Calculations with PBE in VASP 6.6.1 tell us at which thickness of a film with (001) faces the mean nearest-neighbour distance of KI (rock salt) equals 3.5673 Å within 0.0009 Å. Only the settings 7.2, 10.8, 14.4 and 18 Å are available for a run, and the search stays within them.

Starting at 10.8 Å, we find 3.5601 Å.

We need a second point, because the value is too low and one run does not show the way. At 7.2 Å we get 3.5398 Å.

The last step goes the wrong way, so the next run lies on the other side, at 18 Å. It gives 3.5675 Å.

The result falls within the tolerance, which completes the search.